Search over biaxial strain in the (010) plane for a chosen volume per atom of Al8Cu3Ru (C222)

The question is which biaxial strain in the (010) plane brings the volume per atom of Al8Cu3Ru (C222) to 14.30 Å³, within 0.02 Å³. Each run uses LDA in VASP 6.6.1. Runs can be made at -1, 0, +1 and +2 % and at no other settings.

Starting at 0 % gives 14.45 Å³. So far the result is too high, and stretching a crystal usually gives it more volume. The search therefore moves to −1 %: 14.29 Å³. The result lies within tolerance, and the search is complete after two runs. By interpolation, about −0.94 % would give exactly 14.30 Å³.